Setting the density of SrSe (rock salt) by adjusting the pressure

The task is to find the pressure that brings the density of SrSe (rock salt) to 4.611 g/cm³ within 0.030 g/cm³. I use PET-OMat-S in UPET for each run. Runs are only possible at 0, 2, 4 and 6 GPa.

Starting at 0 GPa, I get 4.416 g/cm³. 2 GPa is the next setting I try, because the value is too low and pressure raises the density. It yields 4.620 g/cm³.

This satisfies the tolerance, so no further run is needed. I estimate by interpolation between the runs that exactly 4.611 g/cm³ corresponds to about 1.91 GPa.